Screening crystals that contain cadmium for a target transverse speed of sound

Which of 11 crystals that contain cadmium has a transverse speed of sound of 2.366 km/s, within 0.070 km/s? To find out, the transverse speed of sound is calculated with SevenNet-0 in SevenNet 0.13.0, one candidate at a time. From earlier calculations, the volume per atom of each candidate is already known:

| candidate | structure | volume per atom (Å³) |
|---|---|---|
| ZnCdO2 | P3m1 | 14.61 |
| ZnBe2Cd2Te5 | R3m | 29.07 |
| CdGeP2 | I-42d | 23.19 |
| Be4CdS5 | I-4m2 | 16.38 |
| Cd2SbBr | P3m1 | 36.19 |
| CaZn6CdS8 | P-42m | 22.20 |
| MgAl2Ga2CdO8 | Imm2 | 10.83 |
| MnCdSeS | Cm | 26.01 |
| MnCdSe2 | I-42d | 27.82 |
| Cd8Te4SeS3 | P3m1 | 31.60 |
| Cd2SnSe3 | P-3m1 | 25.10 |

The search is guided by earlier results for crystals that contain cadmium, in which a larger volume per atom usually came with a lower transverse speed of sound.

First up is Be4CdS5, which gives 3.178 km/s.

Since the result is too high, the search turns to Cd2SnSe3, whose volume per atom is larger at 25.10 Å³. Its result is 1.849 km/s.

The last two results, taken along a straight line, suggest a volume per atom of about 21.71 Å³. Among the remaining candidates, CaZn6CdS8 with 22.20 Å³ lies closest. Its result is 2.360 km/s.

The answer is CaZn6CdS8: its value of 2.360 km/s meets the target, found after three runs.